Which of these 13 crystals of two elements has a minimum direct gap of 1.7 eV, within 0.2 eV? I calculated the minimum direct gap with AM05 in ABINIT 10.8.3, one candidate at a time. I used structures that had already been relaxed with PBE. The table below lists the mean atomic mass of each candidate, which was already known.

| candidate | structure | mean atomic mass (u) |
|---|---|---|
| ScN | P6_3/mmc | 29.5 |
| Ta2O5 | I4/mmm | 63.1 |
| GeO2 | I4_1/amd | 34.9 |
| MgF2 | Pa-3 | 20.8 |
| AlN | wurtzite | 20.5 |
| SiO2 | rutile | 20.0 |
| GaN | wurtzite | 41.9 |
| TiO2 | P3_221 | 26.6 |
| MgF2 | rutile | 20.8 |
| BN | wurtzite | 12.4 |
| SiC | wurtzite | 20.0 |
| Si9Ge | I-4 | 32.5 |
| Cs2Te | antifluorite | 131.1 |

For crystals of two elements, earlier results point to a pattern: a higher mean atomic mass usually comes with a smaller minimum direct gap. That is what I went by here.

I began with TiO2 and got 3.4 eV. To bring the value down I chose GaN, with a higher mean atomic mass (41.9 u). It gives 1.7 eV. That is close enough to 1.7 eV, so the search ends with this crystal.